For SrAlGaSe4 (P4/nbm), the thickness of a film with (101) faces is sought at which the electron affinity comes to 3.575 eV, with a tolerance of 0.030 eV. The runs are r2SCAN+rVV10 calculations performed in the unnamed code. Runs can be performed at 4.8, 7.2, 9.6 and 12 Å and at no other settings.

The search begins at 12 Å, where the value is 3.696 eV. The search began at an extreme of the available settings. The value obtained there was too high, which leaves only settings on one side. Of these, 9.6 Å is taken next and gives 3.572 eV. This value meets the target of 3.575 eV within the tolerance, and no further run is needed.